The question considered here is which strain along [100] under uniaxial stress gives Ga2O3 (C2/m) a minimum direct gap of 2.21 eV, to within 0.01 eV. It is answered with PBE calculations carried out in GPAW. Relaxation of the crystal structures was carried out in advance with PBEsol. The set of settings at which calculations were possible is limited to 0, +1.5, +3 and +4.5 %.

A first run is made at 0 %, giving 2.34 eV. A value that is too high at an extreme setting leaves only one direction open. Accordingly, +1.5 % was examined next, and it gave 2.27 eV.

On a linear estimate from the last two points, the target should be reached at roughly +2.8 %. At +3 %, the nearest setting available, the calculation gives 2.20 eV. This lies within the tolerance around the target of 2.21 eV, and the search ends after three runs.